The aim is a minimum direct gap of 0.346 eV (tolerance 0.007 eV) for Ga3AlAs4 (P3m1), to be reached by varying the strain along [0001] under uniaxial stress. Calculations use LDA in FLEUR. These calculations start from structures relaxed with PBEsol. Calculations are available only at -1.5, -0.75, 0, +0.75 and +1.5 %.

We start at +1.5 % and obtain 0.292 eV. The opening run at the edge of the range produced a value that is too low. With one side excluded, the search continues at 0 %, which yields 0.388 eV. A linear estimate from the last two points places the target near +0.66 %. We run the closest setting, +0.75 %, and obtain 0.345 eV. This value falls inside the tolerance, which concludes the search.